This search targets an in-plane stress of 1.3 GPa, within 0.3 GPa, for Hf2TeSe2S (P3m1), varying the biaxial strain in the (0001) plane. All runs use PBE+D3(BJ) in VASP 6.6.1. Runs can be performed at -2.4, -1.2, +1.2 and +2.4 %, and at no other setting.

A first calculation at −2.4 % gives −3.5 GPa. It is known that more stretching needs more tensile stress. As the value was too low, the search moved to +1.2 %, and the result was 1.3 GPa. This lies within the tolerance of the target value, and the search ends here.